Biaxial strain in the (001) plane as a means to set the band gap of Ta2O5 (Pmmn)

The question is at which biaxial strain in the (001) plane the band gap of Ta2O5 (Pmmn) reaches 2.11 eV, within 0.02 eV. Calculations with PBEsol in SIESTA answer it. The structures used here come from an earlier relaxation with PBE. The calculations cover only the settings -1, -0.5, 0, +0.5 and +1 %.

Starting at +0.5 %, the value is 2.04 eV. This is too low. One run does not show which way to go. So a second run is made at -0.5 %. It gives 2.18 eV. A straight line through the last two points crosses the target at about 0.00 %. The run at 0 %, the nearest setting, gives 2.10 eV. That is within the tolerance, so no further run is needed.